## Which of the crystals that contain aluminium has the wanted shear modulus

This search looks among 15 crystals that contain aluminium for one with a shear modulus of 49.16 GPa, within 1.00 GPa. Candidates are calculated one by one with PET-OMAD-S in UPET.

We start from known values of the volume per atom. Earlier calculations give them for all candidates, as listed below.

| candidate | structure | volume per atom (Å³) |
|---|---|---|
| ScAlBi2 | R-3m | 25.96 |
| Al3Ga6In2SbP12 | C2 | 21.64 |
| TiAlAg2 | P4mm | 16.11 |
| AlGaH6 | Imma | 12.08 |
| Al5Sb4As | Cm | 27.84 |
| AlIn5N6 | P3m1 | 14.67 |
| AlCuAg | P3m1 | 14.57 |
| ScAlInN3 | C2/c | 10.75 |
| Al2Ga2Sb3As | Pm | 27.19 |
| AlGa3P4 | P-43m | 20.20 |
| Sc2Ta2AlGa3Si4 | C2 | 15.93 |
| AlBSb2 | R3m | 23.14 |
| Al4Ni3Pt | Im-3m | 12.52 |
| Al5Ru | Pmmm | 14.88 |
| Li4Al4Si3Ge | P-43m | 17.21 |

For crystals that contain aluminium, earlier results link the volume per atom and the shear modulus. A larger volume per atom mostly means a lower shear modulus. The choice of candidates follows this rule. ScAlBi2 is the first candidate. It gives 21.57 GPa. The result is below the target. The next choice is AlGa3P4, with a smaller volume per atom of 20.20 Å³. It gives 44.36 GPa. The last two results, on a straight line, put the target near 18.99 Å³ in volume per atom. The nearest remaining candidate, Li4Al4Si3Ge (17.21 Å³), gives 49.19 GPa. This crystal is the one we looked for. The search ends here.